Finding the pressure that gives SnPb3S4 (Cmmm) a chosen lattice parameter c

We want the pressure that brings the lattice parameter c of SnPb3S4 (Cmmm) to 4.0953 Å, to within 0.0050 Å. Calculations with LDA in SIESTA 5.4.2 are used to find it. Runs are limited to 0, 2, 4 and 6 GPa, and no other setting can be chosen.

Our first setting is 4 GPa. The result is 4.0549 Å. The current value is too low. Since pressure usually shortens the lattice parameters, the next setting has to lie on the side that corrects this, which is 0 GPa. It gives 4.1322 Å. Drawing a straight line through the last two results, we expect the target near 1.9 GPa. We run the closest available setting, 2 GPa, and get 4.0918 Å. Since this is close enough to 4.0953 Å, within the tolerance, no further runs are needed. The search took three runs in total.